## Finding a crystal with a set Young's modulus among crystals that contain aluminium

Among 11 crystals that contain aluminium, one with a Young's modulus of 151 GPa is sought. The tolerance is 9 GPa. Candidates are calculated one after another with PET-OMAD-S in UPET 0.3.1.

The table shows the formation energy for each candidate. These values were obtained in earlier calculations.

| candidate | formation energy (eV/atom) |
|---|---|
| Al8RuOs3 (Immm) | -0.55 |
| Al2AsP (Cc) | -0.50 |
| AlIn4As3P2 (C2) | -0.25 |
| Al2Ru3Si (P-3m1) | -0.72 |
| AlInHgSe4 (I-4) | -0.55 |
| AlIn3P4 (P-43m) | -0.29 |
| Al2Ga2InSb5 (R3m) | -0.10 |
| Al3Ga3AsN5 (Cm) | -0.72 |
| LiAl2Ru (Heusler) | -0.47 |
| AlGa3In2N6 (Cm) | -0.52 |
| AlIn4AsP4 (R3m) | -0.25 |

Within crystals that contain aluminium, the Young's modulus is mostly lower where the formation energy is higher. This rule from earlier results directs the search.

Candidate 1 is AlIn4AsP4, with a Young's modulus of 79 GPa.

This result is too low. A crystal with a lower formation energy is therefore next. This is LiAl2Ru, with a formation energy of -0.47 eV/atom. It gives 145 GPa.

This value is close enough to the target. No further crystal is checked.